### The pressure that gives LuScSi2O7 (C2) a chosen volume per atom

At which pressure does the volume per atom of LuScSi2O7 (C2) reach 11.90 Å³? A deviation of 0.03 Å³ is allowed. The runs use r2SCAN in VASP. The settings at which a calculation may be performed are restricted to 0, 2, 4 and 8 GPa.

The search begins at 0 GPa. There the value is 12.04 Å³. So far the result was too high. It is known that pressure lowers the volume per atom. That pointed to 4 GPa as the next setting. The run gave 11.75 Å³. A straight line through the last two runs reaches the target at about 1.9 GPa. The nearest available setting is 2 GPa. It gives 11.90 Å³. The target is 11.90 Å³, and this is within the tolerance. We stop here.

Here are all the runs described above. They are listed in the order they were made.

```
pressure (GPa)  volume per atom (Å³)
0                              12.04
4                              11.75
2                              11.90
```